Goal: the pressure at which LuNbO4 (P-4m2) has a lattice parameter c of 5.3017 Å, within 0.0050 Å. Calculations with PW91 in Quantum ESPRESSO. Runs are possible only at 0, 1.5, 3, 4.5 and 6 GPa.

Beginning at 0 GPa: 5.3249 Å. Value too high. Because pressure usually shortens the lattice parameters, the search moves to 1.5 GPa. Result: 5.2983 Å. The target of 5.3017 Å is met within tolerance, so the search stops here.